We searched 11 crystals that contain arsenic for a crystal whose volume per atom equals 23.89 Å³ to within 0.40 Å³, calculating one candidate at a time with PET-OMat-S in UPET.

The following table gives the mean atomic mass of each candidate, which was available beforehand.

\begin{tabular}{lrr}
\hline
candidate & structure & mean atomic mass (u) \\
\hline
Na4ZnHg3As4 & I-42m & 88.23 \\
GaBAs2 & P-4m2 & 57.59 \\
Ga4SbAs3 & Cm & 78.18 \\
CaFeCoAs2 & I-4m2 & 60.94 \\
Ta2Nb2AsP3 & C2 & 89.44 \\
In3B2As5 & R3m & 74.07 \\
Al3BAs2P2 & Fmm2 & 37.94 \\
Al5GaAsPN4 & P3 & 30.55 \\
RbZn4As3 & P4/mmm & 71.47 \\
Co2As2O7 & C2/m & 34.52 \\
Al2Ga2AsP3 & Pm & 45.16 \\
\hline
\end{tabular}

For crystals that contain arsenic, previous results indicated that a higher mean atomic mass was mostly accompanied by a larger volume per atom. This trend was used to choose the next candidate.

A first calculation for Al3BAs2P2 yielded a volume per atom of 19.50 Å³. The next candidate, CaFeCoAs2, was chosen for its higher mean atomic mass of 60.94 u, because the previous value was too low. It gave 16.71 Å³. Contrary to the expected trend, CaFeCoAs2 gave a value further from the target, which showed that the mean atomic mass was not the sole factor. The search was continued. As the last result was too low, the search moved to a higher mean atomic mass and took Na4ZnHg3As4 (88.23 u), giving 23.97 Å³. This crystal was therefore the one sought, and the search ended.